We have 13 crystals of space group P3m1 and want the one whose minimum direct gap is 0.8 eV, within 0.1 eV. Each candidate gets its own PBE+D3 calculation in Quantum ESPRESSO, one after another. The geometries used here come from an earlier relaxation with PBE. To guide the choice, this is the mean atomic mass of every candidate, already known:

| candidate | mean atomic mass (u) |
|---|---|
| GaInN2 | 53.1 |
| CsLiS2 | 51.0 |
| GaIn5P6 | 69.1 |
| NaLiS2 | 23.5 |
| SiC | 20.0 |
| SiSn3O8 | 42.7 |
| Na2LiBr2Cl | 41.4 |
| AlB2P3 | 23.6 |
| Ga2AsP | 61.3 |
| Sn3CO8 | 41.3 |
| Si5SnC6 | 27.6 |
| Al2AsP | 40.0 |
| Mg2SeS | 39.9 |

So, going by earlier results for crystals of space group P3m1, a higher mean atomic mass mostly means a smaller minimum direct gap, and that is how the candidate is chosen.

The first candidate is NaLiS2, with a minimum direct gap of 1.0 eV. The value lies above the target. A crystal with a higher mean atomic mass should help, so Si5SnC6 (27.6 u) is next, giving 2.4 eV. Contrary to the rule of thumb, Si5SnC6 ends up further from the target. Clearly more than the mean atomic mass matters, but the search continues. We're above the target, so we pick SiSn3O8, whose mean atomic mass of 42.7 u is higher. That gives 1.7 eV. Following a straight line through the last two results lands at a mean atomic mass near 62.1 u. Ga2AsP, at 61.3 u, is the nearest remaining match, and it gives 0.7 eV. The result for Ga2AsP is 0.7 eV, close enough to 0.8 eV, and that took four runs in total.